### Finding the number of layers that gives WS2 (R3m) a chosen band gap

Using PBE+D3(BJ) in GPAW 26.7.0, we look for the number of layers that brings the band gap of WS2 (R3m) to 1.4 eV, within 0.1 eV. Any answer must be taken from the settings that can actually be run, which are 1, 2, 3 and 4 layers.

We start at 4 layers, which gives 1.0 eV.

With the first run at the end of the available range and its result too low, the search can only move one way. Next is 2 layers, which gives 1.4 eV. That is close enough to the target of 1.4 eV, and the search stops after two runs.